For PtSnS4 (C2/m), the aim is a volume per atom of 20.37 Å³, within 0.07 Å³. The biaxial strain in the (001) plane is varied, and each setting is calculated with PBE+D3(BJ) in GPAW 26.7.0. Calculations are available only at -1.5, 0, +1.5 and +3 %.

The initial run is made at +3 % and gives 21.38 Å³. So far the value is too high. The relevant fact is that stretching a crystal usually gives it more volume. Accordingly, +1.5 % is tried next. Its result is 20.87 Å³. A linear estimate from the last two results points to about 0.0 %. The closest setting that can be used is 0 %. It yields 20.39 Å³. This lies within the tolerance of the target, and the search ends.

The complete sequence of runs is given in the table that follows.

```
strain (%)	volume per atom (Å³)
3	21.38
1.5	20.87
0	20.39
```